The target is a density of states near the Fermi level of 1.74 states/eV per atom for Sc3Cd (P6_3/mmc), with a tolerance of 0.02 states/eV per atom, and the setting to be varied is the thickness of a film with (0001) faces. The calculations are done with WC in Quantum ESPRESSO. Before these calculations, the structures were relaxed with a different method, PBE. Only the settings 7.8, 10.4, 13 and 15.6 Å are available for the runs.

Starting at 15.6 Å, the calculation returns 1.70 states/eV per atom.

The search began at one of the two extreme settings, and the value obtained there was too low. This leaves only the settings on a single side as options, and 10.4 Å was run next. It gave 1.84 states/eV per atom.

With the target somewhere between the values at 10.4 Å and 15.6 Å, the search continues at 13 Å, where the result is 1.74 states/eV per atom.

This is close enough to the target to end the search, which took three runs in total.